**Effect of pressure on the mean nearest-neighbour distance of LaNi2Sn2 (I4/mmm)**

The aim is the pressure giving LaNi2Sn2 (I4/mmm) a mean nearest-neighbour distance of 2.64 Å, within 0.01 Å, found by r2SCAN calculations in VASP. Results are available solely for 0, 2, 4 and 8 GPa.

A first calculation at 0 GPa yields 2.70 Å. With the current value too high, the search moves to 2 GPa, because pressure usually brings the atoms closer together. This setting gives 2.68 Å. The last step went the right way but not far enough, so 8 GPa is next, giving 2.64 Å. The target of 2.64 Å is thus met within the tolerance.

A complete list of the runs, in the order made, follows.

\begin{tabular}{lr}
\hline
pressure (GPa) & mean nearest-neighbour distance (Å) \\
\hline
0 & 2.70 \\
2 & 2.68 \\
8 & 2.64 \\
\hline
\end{tabular}